The question here is what biaxial strain in the (11-20) plane brings the volume per atom of LiNiClO6 (P312) to 10.29 Å³, within 0.02 Å³. Runs with PBE in VASP 6.6.1 are used to find it. The settings covered by the runs are -1, 0, +1 and +2 %. No other settings can be checked with this data.

The search starts at 0 %, where the result is 9.97 Å³. We know that stretching a crystal usually gives it more volume. With the value so far too low, the next run is placed at +1 %. It gives 10.13 Å³.

Drawing a straight line through the last two results puts the target near +2.0 %. The closest setting that can be used is +2 %, and it gives 10.29 Å³. This is within the tolerance, and the search ends after three runs.